### Selection of a crystal from crystals that contain cobalt by its formation energy

Among 11 crystals that contain cobalt, one with a formation energy of −0.4188 eV/atom (within 0.0300 eV/atom) is sought. Candidates are calculated one after the other with r2SCAN in VASP 6.6.1. Earlier calculations provide mean nearest-neighbour distance for all candidates, as summarised below.

| candidate | mean nearest-neighbour distance (Å) |
|---|---|
| CoNiIrSi6 (Imm2) | 2.32 |
| CoPd2PtSi4 (Pm) | 2.36 |
| HfCo2NiSi4 (Pm) | 2.34 |
| LaFeCo (Imma) | 2.72 |
| Nb2CrCo3 (P6_3/mmc) | 2.49 |
| Co2SiGe3 (Pn-3m) | 2.39 |
| Fe2CoNi4Pd (P4/mmm) | 2.50 |
| TiAl6Co (P-6m2) | 2.50 |
| CoAg2Bi (Heusler) | 2.94 |
| CoAu3Sn4 (P2/m) | 2.67 |
| CoCu (CsCl type) | 2.44 |

Earlier results for crystals that contain cobalt indicate that those with a larger mean nearest-neighbour distance mostly have a higher formation energy, and the choice was guided by this. For CoCu, taken as the first candidate, 0.3035 eV/atom is obtained. The value is too high. A candidate with a smaller mean nearest-neighbour distance, CoNiIrSi6 at 2.32 Å, was calculated next and yields −0.4591 eV/atom. A straight line through the last two results puts the target at a mean nearest-neighbour distance of about 2.33 Å. Of the remaining candidates, HfCo2NiSi4 comes nearest (2.34 Å), and it gives −0.3557 eV/atom. The search is concluded without a match. Based on the results so far and the selection rule used, the sought crystal should have a mean nearest-neighbour distance between 2.32 Å and 2.34 Å, but none of the untried candidates falls in that range. The closest result, −0.4591 eV/atom, was obtained for CoNiIrSi6.